For CeO2 (fluorite), the pressure is sought at which the static permittivity comes to 26.44 (within 0.10). The runs use PBEsol in VASP. Runs are possible only at the following settings: 0, 2, 4 and 6 GPa.

Starting at 0 GPa, the result is 28.21. Since the first run sat at one end of the range and came out too high, only the settings on the opposite side are left. 4 GPa is next and gives 26.40.

That is within the tolerance. The search stops here, after two runs. By interpolation, the setting for exactly 26.44 is about 3.91 GPa.